**Search over pressure for a target mean nearest-neighbour distance of TiCu (P4/nmm)**

Calculations with PBEsol in Quantum ESPRESSO 7.5 are used to find the pressure at which the mean nearest-neighbour distance of TiCu (P4/nmm) comes to 2.53 Å, within 0.01 Å. The runs are limited to 0, 3, 6 and 12 GPa, and no other settings can be calculated.

A first run was made at 3 GPa, giving 2.55 Å.

The value obtained so far is too high. Since pressure usually brings the atoms closer together, the next run is made with 6 GPa, which gives 2.53 Å. This agrees with the target of 2.53 Å within the tolerance. The search is therefore completed, after two runs.